I searched for the biaxial strain in the (0001) plane at which the minimum direct gap of WMoTe2Se2 (P-6m2) comes to 0.62 eV, with a tolerance of 0.01 eV, running PBE+D3(BJ) in the unnamed plane-wave code. Keep in mind that I can only compute at -2.25, -1.5, -0.75 and 0 %.

First I tried 0 %. That gives 0.53 eV. A run at one limit of the range gave a value that is too low. The search can only move inward from there. Next comes −1.5 %, with a result of 0.72 eV.

The straight line through the last two results hits the target around −0.71 %. The closest setting is −0.75 %, and that gives 0.62 eV. That is within the tolerance, so I stopped there.